# Searching among films with (001) faces for a target ionisation energy

Using PBE in CP2K, we calculate the ionisation energy of 12 films with (001) faces one by one until a value of 4.88 eV, within 0.10 eV, is found. Relaxation of the crystal structures had been carried out earlier, with PBEsol.

As a starting point, the table below gives the band gap of each candidate, taken from earlier calculations.

| candidate | crystal structure | film | band gap (eV) |
|---|---|---|---|
| Na3PTeS3(001) | – | 14 Å, Te at the surface | 1.67 |
| MgTa2O6(001) | P4_2/mnm | 9.2 Å | 2.66 |
| MgZnO2(001) | – | 11 Å, Zn at the surface | 1.42 |
| Si(001) | diamond | 9.5 Å, H-capped | 1.42 |
| ZrS2(001) | P2_1/c | 9.3 Å | 1.08 |
| NbNO(001) | P2_1/c | 5.1 Å | 1.69 |
| SiO2(001) | P4_32_12 | 7.0 Å | 3.50 |
| ZnWO4(001) | P2/c | 4.9 Å | 3.97 |
| MnWO4(001) | P2/c | 10.0 Å | 1.08 |
| GaInO3(001) | C2/m | 17.7 Å | 0.60 |
| Ir2SbAsS2(001) | P2_1 | 11.8 Å | 0.42 |
| MgS(001) | – | 10 Å, Mg at the surface | 2.84 |

The choice of the next candidate follows a tendency seen in earlier results for films with (001) faces, where a larger band gap mostly goes with a higher ionisation energy.

The first candidate is Si(001), with an ionisation energy of 5.08 eV. This is too high, so a crystal with a smaller band gap comes next: ZrS2(001), whose band gap is 1.08 eV. It gives 5.44 eV. The result for ZrS2(001) moved away from the target, against the rule of thumb, so the band gap is not all that counts. The search continues. With the result above the target, we continue with GaInO3(001), whose band gap is smaller at 0.60 eV. It gives 6.54 eV. Against the expected trend, GaInO3(001) moves the result away from the target, which shows that the band gap is not all that counts. We continue the search. Since the result is too high, the next candidate should have a smaller band gap. We choose Ir2SbAsS2(001), with 0.42 eV, and obtain 4.93 eV. The search thus ends with this crystal, which meets the target within the tolerance.